### Selecting from crystals of space group Pmm2 by volume per atom

The question here is which of the 9 crystals of space group Pmm2 comes to a volume per atom of 26.709 Å³, to within 0.500 Å³. Calculations are done one candidate at a time, with LDA in CP2K. The table below gives the known mean atomic mass for every candidate.

| candidate | mean atomic mass (u) |
|---|---|
| GaCu6Sb | 71.6 |
| GaInSbP | 84.3 |
| In4BiSb3 | 129.2 |
| AlGaAsN | 46.4 |
| AlGa5Sb5As | 88.3 |
| Si7Ge | 33.7 |
| MgMnTeSe | 71.5 |
| Al4BiSb3 | 85.3 |
| Ga4BiSb3 | 106.6 |

Earlier work on crystals of space group Pmm2 suggests that their mean atomic masses and volumes per atom mostly rise together, a higher mean atomic mass going with a larger volume per atom. That guided the selection here.

A first calculation for In4BiSb3 returns 34.423 Å³.

As the result exceeds the target, the next candidate has a lower mean atomic mass. AlGa5Sb5As (88.3 u) yields 26.878 Å³.

The search ends with this crystal, whose result is within the tolerance.